For Sr2BrN (R-3m), the share of Sr replaced by Ba is sought at which the lattice parameter c comes to 22.9152 Å, with a tolerance of 0.0800 Å. Each run uses LDA as implemented in SIESTA. The available runs are restricted to the settings 0, 25, 50, 75 and 100 %.

The search starts at 0 %, where the result is 21.6529 Å. Because the initial run was made at the extreme setting and its value was too low, the search could continue in one direction only. At 50 % the value is 22.6686 Å.

The last step brought the result closer without reaching the target. A further step to 100 % gives 23.3396 Å. Drawing a straight line through the two most recent results gives about 68 % for the target. The run at 75 %, the nearest available setting, gives 22.9703 Å. With this result the target of 22.9152 Å is met within the tolerance, and the search ends.

The runs described above are listed below in the order in which they were performed.

| share replaced (%) | c (Å) |
|---|---|
| 0 | 21.6529 |
| 50 | 22.6686 |
| 100 | 23.3396 |
| 75 | 22.9703 |